The question here is at which strain along [010] under uniaxial stress the uniaxial stress of Nb4AsP3 (C2) reaches 3.993 GPa, within 0.400 GPa, and calculations with PET-OMat-S in UPET are used to answer it. At our disposal are runs at the settings -2.4, -1.2, +1.2 and +2.4 % and at no others, and it is within this set that the answer has to be found.

The search opens with a run at −1.2 %, which gives −2.260 GPa. It is known that more stretching needs more tensile stress. With the current value too low, this fixes the side on which the search must continue, and the run with +2.4 % returned 4.150 GPa. The value is within the tolerance, so the search stops at this point. If one interpolates between the runs, the value of exactly 3.993 GPa corresponds to about +2.31 %.